To find the pressure giving Si3GeSn2C4 (R3m) a volume per atom of 14.13 Å³ (tolerance 0.04 Å³), a series of rev-vdW-DF2 calculations was carried out in VASP. Runs can be carried out at 0, 1.5, 3, 4.5 and 6 GPa, and nowhere in between.

A first run at 0 GPa yields 14.83 Å³. At this stage the result is too high. It is known that pressure lowers the volume per atom, so the search moved to 1.5 GPa, which gave 14.59 Å³. On a linear estimate from the two latest runs, the target lies near 4.4 GPa. The nearest setting is 4.5 GPa, giving 14.16 Å³. The result is within the tolerance, and no further runs are needed.